**Finding the biaxial strain in the (001) plane that gives NaPN2 (I-42d) a target volume per atom**

For NaPN2 (I-42d), we look for the biaxial strain in the (001) plane that gives a volume per atom of 11.33 Å³ within 0.02 Å³, using PBEsol calculations in SIESTA. We restrict the calculations to the settings 0, +1.5, +3 and +4.5 %, since the setup admits no others.

The first run, at 0 %, gives 10.92 Å³. The current value is too low. Since stretching a crystal usually gives it more volume, the search moves to +3 %, which gives 11.19 Å³.

A linear estimate from the last two runs places the target near +4.6 %. We run at +4.5 %, the closest setting available, and obtain 11.34 Å³. This is close enough to the target of 11.33 Å³, and the protocol ends after three runs.